**Finding the pressure at which BeSe (zinc blende) reaches a target band gap**

Calculations with PBEsol in GPAW 26.7.0 are used to determine the pressure at which the band gap of BeSe (zinc blende) equals 2.388 eV, within a tolerance of 0.010 eV. Calculations can be carried out only at the following settings: 0, 3, 6 and 12 GPa.

A first calculation is made at 0 GPa. The result is 2.472 eV.
An initial value above the target, obtained at the limit of the range, left settings on only one side to try. Next was 3 GPa: 2.392 eV.
The result falls within the tolerance, and the search stops after two runs.